Search over share of In replaced by Al for a chosen lattice parameter c in GaIn3TeSe3 (Cm)

This section records a search for the share of In replaced by Al that brings the lattice parameter c of GaIn3TeSe3 (Cm) to 6.62 Å, with a tolerance of 0.02 Å. All runs use PBE+D3(BJ) in the unnamed plane-wave code. Calculations are available only at the following settings: 0, 33.3, 66.7 and 100 %.

A first calculation at 0 % gives 7.00 Å. With the first value too high at an end of the available range, all remaining settings lie on one side of it. Next comes 66.7 %, at which the result is 6.75 Å. The step was in the right direction but fell short. A run further on, at 100 %, yields 6.61 Å. That is close enough to 6.62 Å, and no further runs are made. In total three runs were needed. An interpolation between the runs places exactly 6.62 Å at about 97.6 %.